### Progress on a search of crystals of space group P-4m2 by shear modulus

Using PET-MAD-S 1.6+D3(BJ) in UPET 0.3.1, we calculate the shear modulus of 11 crystals of space group P-4m2 one at a time until we find one at 14.20 GPa, within 2.00 GPa.

The table below lists the mean nearest-neighbour distance of each candidate, taken from earlier calculations.

```json
[
  {"candidate": "Ti2PdPtSiGe", "mean nearest-neighbour distance (Å)": 2.53},
  {"candidate": "LiIn3P2Te2", "mean nearest-neighbour distance (Å)": 2.61},
  {"candidate": "Cd2TeSe", "mean nearest-neighbour distance (Å)": 2.70},
  {"candidate": "GaIn2As2P", "mean nearest-neighbour distance (Å)": 2.51},
  {"candidate": "GaInP2", "mean nearest-neighbour distance (Å)": 2.41},
  {"candidate": "Cd2SeS", "mean nearest-neighbour distance (Å)": 2.57},
  {"candidate": "In3CuP2Te2", "mean nearest-neighbour distance (Å)": 2.56},
  {"candidate": "GaIn5P6", "mean nearest-neighbour distance (Å)": 2.50},
  {"candidate": "In4SbAsP2", "mean nearest-neighbour distance (Å)": 2.60},
  {"candidate": "Ba2Hf2N3F3", "mean nearest-neighbour distance (Å)": 2.27},
  {"candidate": "GePbC2", "mean nearest-neighbour distance (Å)": 2.08}
]
```

Earlier results for crystals of space group P-4m2 show that those with a larger mean nearest-neighbour distance mostly have a lower shear modulus. We use this to guide the choice of candidates.

The first candidate is In4SbAsP2, and its shear modulus comes out as 25.49 GPa. The target lies lower, so we went to a crystal with a larger mean nearest-neighbour distance: Cd2TeSe, at 2.70 Å, which gives 13.48 GPa. This crystal is the one we were looking for, so the search stops here.